### Which of the crystals that contain germanium has the minimum direct gap we want

The question is which of 15 crystals that contain germanium reaches a minimum direct gap of 2.41 eV, give or take 0.10 eV. Each candidate gets its own PBE calculation in CP2K 2026.2. The structures themselves were relaxed beforehand with PBEsol.

What we do know up front is the mean atomic mass of every candidate:

```
candidate   structure  mean atomic mass (u)
GeSnO4         I4_1md                 42.56
Si7GeC8           R3m                 22.83
SiGeSn2O8          C2                 38.84
WGeO5            Pmm2                 48.07
Mg2SiGeO6          R3                 24.53
Zr2GeSnO8       P-4m2                 41.81
Ge2SnO6          C222                 40.00
GeO2           P3_221                 34.88
SiGeO4        P-42_1m                 27.45
Al2Ga2GeO8       C2/m                 30.31
SiGeO4           P321                 27.45
Zr2GePbO6      P4/mmm                 55.83
Ge4TeSeS2          Cm                 70.15
Zr3Ge3N8           R3                 43.12
Si3Ge            C2/m                 39.22
```

For crystals that contain germanium, a higher mean atomic mass has mostly gone with a smaller minimum direct gap in earlier results, so that's a useful guide here.

Our first calculation is for Ge4TeSeS2, and it gives 0.25 eV. This is too low. A crystal with a lower mean atomic mass is next. This is WGeO5, with a mean atomic mass of 48.07 u. It gives 0.63 eV. Too low. Next is Al2Ga2GeO8, whose mean atomic mass is lower at 30.31 u, and it gives 3.05 eV. The linear estimate from the last two results says mean atomic mass should be about 35.01 u. We take GeO2, with 34.88 u, the closest left, and get 3.44 eV. So GeO2 took us further from the target, even though mean atomic mass said otherwise. Mean atomic mass is only a rough guide, and the search continues. Since the result is above the target, we pick Zr3Ge3N8 with its higher mean atomic mass of 43.12 u. That gives 2.38 eV. That's within the tolerance of the target, so we have found our crystal.